At what thickness of a film with (001) faces does the electron affinity of BaMoS4 (I4_1/a) come to 4.451 eV, within 0.020 eV? This is settled by calculations with GPAW using PBEsol. Only the settings 4.1, 8.1, 12.2 and 16.2 Å are accessible to the calculations, which restricts the comparison to these points.

The opening run is made at 12.2 Å and returns 4.599 eV. The result exceeds the target, but one run alone does not reveal which way to move, so a further calculation at 16.2 Å follows and gives 4.652 eV.

The last step went the wrong way, so the next run is made on the other side, at 8.1 Å, giving 4.458 eV. This value is within the tolerance of the target, so no further runs were needed, and the search was complete after three runs.